Candidates from a set of 10 films with (110) faces are calculated in turn, with PBEsol in VASP, until one has an ionisation energy within 0.080 eV of 4.448 eV.

Earlier calculations give the mean nearest-neighbour distance for every candidate. The values are as follows.

```
candidate,crystal structure,film,mean nearest-neighbour distance (Å)
LuVO4(110),I4_1/amd,9.9 Å,1.789
Pb2TeS(110),P4/mmm,6.3 Å,2.835
Ba2AgSb(110),Heusler,8.7 Å,3.483
GaSb(110),zinc blende,4.3 Å,2.607
AlIn2N3(110),–,"11 Å, Al at the surface",2.008
BeTe(110),zinc blende,6.0 Å,2.382
Mg4ZnO5(110),I4/m,18.9 Å,2.056
AlCuTe2(110),I-42d,4.2 Å,2.542
InAlSb2(110),I-42d,9.0 Å,2.702
TaNO(110),C2/m,7.4 Å,1.897
```

Earlier results for films with (110) faces show that those with a larger mean nearest-neighbour distance mostly have a lower ionisation energy. This guides the choice.

The search starts with AlCuTe2(110), which gives 5.483 eV. A value above the target calls for a larger mean nearest-neighbour distance. The choice is Pb2TeS(110), whose mean nearest-neighbour distance is 2.835 Å, and its result is 4.428 eV. The result matches the target of 4.448 eV within the tolerance. This crystal is the one looked for.